Calculations with PBEsol, carried out in GPAW, were used to determine the biaxial strain in the (0001) plane at which the mean nearest-neighbour distance of GeSnPbC (P3m1) equals 2.32 Å within 0.01 Å. Calculations are available only at the following settings: -1.5, 0, +1.5 and +3 %.

The search begins at 0 %, where the result is 2.34 Å. As stretching a crystal usually moves its atoms apart, and the value obtained so far was too high, the search continued with -1.5 %. The result was 2.32 Å. This value lies within the tolerance of the target, and the search stops after two runs.